## Density of Sc2InN3 (P-3m1) as a function of biaxial strain in the (0001) plane

The task: find the biaxial strain in the (0001) plane at which the density of Sc2InN3 (P-3m1) comes to 5.831 g/cm³, within 0.020 g/cm³. The runs use PBE in GPAW. Each run must use one of the listed settings. These are -2.4, -1.2, 0, +1.2 and +2.4 %.

We start at -2.4 %. The result is 5.933 g/cm³. We know that stretching a crystal usually lowers its density. The current value is too high. This points to 0 % as the next setting. The result is 5.720 g/cm³. A straight line through the last two runs reaches the target near -1.3 %. The closest available setting is -1.2 %. It gives 5.825 g/cm³. That is close enough to 5.831 g/cm³. The search stops after three runs.